You wanted to know which of the 8 crystals of space group R3m has an effective hole mass of 1.50 mₑ, within 0.05 mₑ. Since the effective hole mass has to be calculated for one candidate at a time, I ran them one after another with AM05 in VASP. Earlier calculations give the minimum direct gap for every candidate, and I have collected these in the following table.

```
candidate,minimum direct gap (eV)
ZrHfGe2O6,3.65
ZrHfSn2O6,2.74
CuAgCl2,0.41
Ga3In2P5,0.85
BaTiO3,2.78
Al4CdAs4S,1.50
ZrSiC2,0.98
Al4CdAs4Te,0.76
```

Since earlier results for crystals of space group R3m show that a larger minimum direct gap mostly comes with a larger effective hole mass, I let this guide the choice.

I started with CuAgCl2, whose effective hole mass came out at 0.81 mₑ.

Being too low, the result pointed to a crystal with a larger minimum direct gap. That was Al4CdAs4S, at 1.50 eV, with a result of 0.28 mₑ.

Al4CdAs4S did not behave as the rule of thumb suggested and moved the result away from the target. Evidently the minimum direct gap is not the whole story, and I kept going. Since the result was below the target, I moved to ZrHfGe2O6, with a larger minimum direct gap of 3.65 eV, and got 1.53 mₑ.

This is therefore the crystal the search was meant to find, reached after three runs.